We screen 8 crystals that contain carbon for a band gap of 1.21 eV, within 0.07 eV, calculating one candidate after another with PBE0 in VASP. All structures had been relaxed with PBE before these calculations.

Known values of the mean atomic mass for the candidates:

| candidate | mean atomic mass (u) |
|---|---|
| BaCd2SeC (P3m1) | 90.6 |
| Si5SnC6 (P3m1) | 27.6 |
| Si4SnC5 (I-4m2) | 29.1 |
| TiSiC2 (P6_3mc) | 25.0 |
| Si5PbC6 (P3m1) | 35.0 |
| Si5GeC6 (P3m1) | 23.8 |
| SiC (P3m1) | 20.0 |
| HfSiC2 (P6_3mc) | 57.6 |

Earlier results for crystals that contain carbon show that those with a higher mean atomic mass mostly have a smaller band gap, which guides the choice. First, Si4SnC5 is calculated: 2.64 eV. The result is too high. Next is HfSiC2, whose mean atomic mass is higher (57.6 u), giving 2.52 eV. This is too high, so a crystal with a higher mean atomic mass is next: BaCd2SeC, at 90.6 u. It gives 1.23 eV. BaCd2SeC gives 1.23 eV and so meets the target, after three runs.